## Searching among crystals of four elements for a crystal with a chosen band gap

Among 10 crystals of four elements, one with a band gap of 0.7 eV within 0.1 eV is sought. The calculations use PBE in Quantum ESPRESSO, one candidate at a time. Known values of mean atomic mass for the candidates are collected below.

| candidate | structure | mean atomic mass (u) |
|---|---|---|
| CsRbSnCl6 | F-43m | 61 |
| YAl2InN4 | P3m1 | 39 |
| ScAlGa2O6 | P-6m2 | 31 |
| ScGaSi2O7 | C2 | 26 |
| AlIn4Sb4As | Imm2 | 105 |
| AlIn4AsP4 | Imm2 | 69 |
| ScAlIn2N4 | P2/m | 45 |
| TiW3CN3 | P3m1 | 82 |
| CaZrAl2O6 | I-42m | 28 |
| GaIn2As2P | Imm2 | 80 |

For crystals of four elements, earlier results indicate that band gap mostly falls where mean atomic mass is higher. The search uses this to pick candidates. For the first candidate, YAl2InN4, the band gap comes out at 1.4 eV. Too high. Next is ScAlIn2N4, whose mean atomic mass of 45 u is higher, with a result of 0.7 eV. With this result the crystal that was looked for has been found.